At which biaxial strain in the (0001) plane does the density of Cd3HgSe2S2 (P3m1) reach 5.61 g/cm³, within 0.01 g/cm³? We answer this with MACE-MPA-0 calculations in MACE. Runs can be performed at -1, 0, +1 and +2 %, but not at any intermediate setting.

At 0 %, the first result is 5.54 g/cm³. So far the value is too low. We know that stretching a crystal usually lowers its density, so the search continues with -1 % and obtains 5.61 g/cm³. The result falls within the tolerance, and no further runs are needed.